Among 10 vanadium-doped crystals that contain sulfur, one with a maximum gap near the Fermi level of 0.297 eV, within 0.010 eV, was sought. Candidates were calculated one after another with r2SCAN+D3(BJ) in the unnamed plane-wave code. Each candidate's distance to the site's neighbours, as obtained in earlier calculations, is given in the following table.

| candidate | crystal structure | defect | mean distance to neighbours (Å) |
|---|---|---|---|
| WMoSeS3 | P3m1 | V-doped, cell of 24 atoms | 2.362 |
| W2Se3S | P3m1 | V-doped, cell of 24 atoms | 2.425 |
| HfSnS4 | P-3m1 | V-doped, cell of 24 atoms | 2.426 |
| MoSeS | P-6m2 | V-doped, cell of 24 atoms | 2.364 |
| SiS2 | Ibam | V-doped, cell of 36 atoms | 2.209 |
| MoS2 | R3m | V-doped, cell of 36 atoms | 2.346 |
| W4Te3S5 | Cm | V-doped, cell of 24 atoms | 2.425 |
| WMo3Se3S5 | Pm | V-doped, cell of 24 atoms | 2.379 |
| GeS2 | P4_2/nmc | V-doped, cell of 24 atoms | 2.196 |
| W3MoS8 | P-6m2 | V-doped, cell of 48 atoms | 2.344 |

For vanadium-doped crystals that contain sulfur, earlier results indicated that the maximum gap near the Fermi level was mostly smaller when the distance to the site's neighbours was larger. Candidates were picked on that basis. The first calculation, for V-doped W3MoS8, returned 0.762 eV. The result lay above the target. The next candidate, V-doped HfSnS4, had a larger distance to the site's neighbours (2.426 Å) and gave 0.295 eV. With this result inside the tolerance, the crystal was identified and no further candidates were examined. The search used two runs.